## Searching crystals that contain copper for a target mean nearest-neighbour distance

Below, 15 crystals that contain copper are examined one at a time until one has a mean nearest-neighbour distance within 0.040 Å of 1.878 Å. Each mean nearest-neighbour distance is calculated with vdW-DF-cx in SIESTA.

The table below gives the mean atomic mass of every candidate, which is known beforehand.

```
candidate   structure  mean atomic mass (u)
Al3CuP2Te2      P-4m2                 57.70
Cu2ZnSnS4         I-4                 54.93
InCu2Ag          P3m1                 87.45
TiZnCu2Se4      I-42m                 69.53
LiLa4CuO8        Cmmm                 53.87
Cu2Ir           P-3m1                106.44
RbTiCuN2        P-4m2                 44.98
La2AlCu        P4/mmm                 92.09
Cu2NF           P-4m2                 40.02
GaCuIBr3           Cm                 83.31
CaCuSb       P6_3/mmc                 75.13
Cu4BN2Cl       P4/mmm                 41.06
Cu2SnPbS5        P3m1                 68.14
FeCuO2           C2/m                 37.85
AlCuAsCl          R3m                 50.23
```

We rely on a trend seen in earlier results for crystals that contain copper. Those with a higher mean atomic mass mostly have a larger mean nearest-neighbour distance.

The first candidate is LiLa4CuO8, whose mean nearest-neighbour distance comes out at 2.133 Å.

The result lies above the target, so the search moves to a lower mean atomic mass. FeCuO2, at 37.85 u, gives 1.875 Å.

This crystal meets the target of 1.878 Å, and the search stops after two runs.